This search targets a mean nearest-neighbour distance of 2.8986 Å (within 0.0004 Å) for CdTe (wurtzite), varying the biaxial strain in the (0001) plane. All runs use revPBE in GPAW. Runs can be performed at 0, +1, +2 and +3 %, but not at any intermediate setting.

The first calculation, at 0 %, yields 2.8873 Å.

Given that stretching a crystal usually moves its atoms apart, we step from a result that is too low to +2 %. There we find 2.8985 Å. That result meets the target of 2.8986 Å within the tolerance, and we stop after two runs.